Setting the volume per atom of BaSnO3 (cubic perovskite) through the choice of share of Ba replaced by Sr

The aim is the share of Ba replaced by Sr that brings the volume per atom of BaSnO3 (cubic perovskite) to 13.92 Å³, within 0.03 Å³. Calculations with PBE in VASP answer this. The accessible settings are limited to 0, 33.3, 66.7 and 100 %.

A first run at 33.3 % gives 14.36 Å³. The value is too high. Since a single run gives no direction, a second run follows at 66.7 %, giving 14.14 Å³. Continuing in the same direction to 100 % gives 13.91 Å³, as the last step was not large enough. The result matches the target of 13.92 Å³ within tolerance, and no further runs are needed.